# Dependence of the electron affinity of PbSe (Cmcm) on number of layers

For PbSe (Cmcm), the number of layers is sought that gives an electron affinity of 3.666 eV to within 0.020 eV. Each setting is evaluated with rev-vdW-DF2 in VASP 6.6.1. Because the runs were restricted to 1, 2, 3 and 4 layers, intermediate settings are not considered here.

The search begins at 2 layers, where the result is 3.567 eV. Too low a value after one run leaves the direction open, so 1 layer is tried next and gives 3.307 eV.

The previous step was in the wrong direction. A run on the opposite side, at 4 layers, yields 3.743 eV. Between 2 layers and 4 layers the value passes the target, so the calculation continues at 3 layers, giving 3.680 eV. In total four runs were needed, as this result falls within the tolerance.